The question is at which biaxial strain in the (001) plane the density of SnSiO4 (Cmmm) reaches 6.033 g/cm³, within 0.006 g/cm³. Calculations with LDA in CP2K are used to answer it. No settings other than -0.5, 0, +0.5 and +1 % could be computed in this series.

At 0 %, the result was 6.072 g/cm³. Given that stretching a crystal usually lowers its density, a value that is too high indicates on which side the next setting should lie. Accordingly, +1 % was chosen and gave 5.989 g/cm³.

A linear estimate from the last two results places the target near +0.47 %. The run at +0.5 %, the closest setting available, gave 6.031 g/cm³. The result agrees with the target of 6.033 g/cm³ within the tolerance, so no further runs are needed. The search took three runs.